The density should be 2.266 g/cm³, within 0.200 g/cm³. Candidates: 15 crystals that contain sodium, calculated in turn with PET-OMAD-S in UPET 0.3.1.

The mean atomic mass is already known for every candidate:

| candidate | structure | mean atomic mass (u) |
|---|---|---|
| Na2LiPb | F-43m | 65.0 |
| NaBiS2 | I4_1/amd | 74.0 |
| NaBiF4 | R-3m | 51.3 |
| KNa3H4 | Pm-3m | 14.0 |
| Na3LiBr4 | Pm-3m | 49.4 |
| Na2AgSn | F-43m | 68.1 |
| NaZnSiHO4 | P2_12_12_1 | 22.7 |
| Na2Li | Cmcm | 17.6 |
| NaMgBi | P4/nmm | 85.4 |
| Na2Se | Pn-3m | 41.7 |
| Cs5NaSe3 | P-62m | 102.7 |
| Na2Zn3Te4 | P-43m | 83.6 |
| NaSrAs | half-Heusler | 61.8 |
| NaBeAs | P6_3/mmc | 35.6 |
| NaBS2 | R3m | 24.5 |

In earlier results for crystals that contain sodium, mean atomic mass and density mostly rise together: a higher mean atomic mass goes with a higher density. The next candidate is chosen on that basis.

The first candidate is Na2LiPb. Its density comes out as 4.356 g/cm³. Too high, so a crystal with a lower mean atomic mass is next: NaBS2 (mean atomic mass 24.5 u). It gives 2.321 g/cm³. This crystal meets the target within the tolerance. The search stops here.